# A search of crystals of space group Immm for a chosen formation energy

A formation energy of −0.430 eV/atom, within 0.100 eV/atom, is sought among 10 crystals of space group Immm. The formation energy of each candidate is obtained separately from an r2SCAN calculation in GPAW. Earlier calculations have already provided the volume per atom of every candidate, summarised in the table that follows.

```
candidate,volume per atom (Å³)
Sr2PdSe3,27.3
Zr2HfSiO8,11.4
HfTi2SiO8,10.3
CuAgAu2Sn2,19.3
TaNb2Al9,15.7
ZrTi3O8,11.0
Sr2CuO3,14.6
Sr2PdO3,15.2
NiRu2,12.6
Ti2NbN3,9.9
```

Earlier results for crystals of space group Immm point to a tendency for the formation energy to be higher when the volume per atom is larger, and the search makes use of this. The search opens with Ti2NbN3, for which the result is −1.665 eV/atom. As the result is too low, the search moves to a larger volume per atom and takes Sr2CuO3 (14.6 Å³), which comes out at −2.283 eV/atom. With Sr2CuO3 the value went the wrong way, despite what the volume per atom suggested, so more than the volume per atom is at work here. Further candidates follow. Since the result lies below the target, the next candidate should have a larger volume per atom. The crystal CuAgAu2Sn2, with 19.3 Å³, gives −0.042 eV/atom. The value is too high, which points to a smaller volume per atom. The next choice, TaNb2Al9 at 15.7 Å³, yields −0.450 eV/atom. The result lies within the allowed deviation from the target, and this crystal ends the search.